The question addressed is which pressure brings the lattice parameter a of W (bcc) to 3.2020 Å, within 0.0010 Å. Answers are obtained from RPBE calculations carried out in SIESTA. Within this study, a crystal can be evaluated at 0, 3, 6 and 9 GPa only.

The initial setting is 6 GPa. This gives 3.1812 Å. So far the value is too low. It is known that pressure usually shortens the lattice parameters. The search therefore moves to 3 GPa, and the result is 3.1913 Å. A linear estimate from the last two runs places the target near -0.2 GPa. The closest setting available is 0 GPa, which yields 3.2016 Å. This is within the tolerance around the target, and no further runs are needed. The search required three runs in total.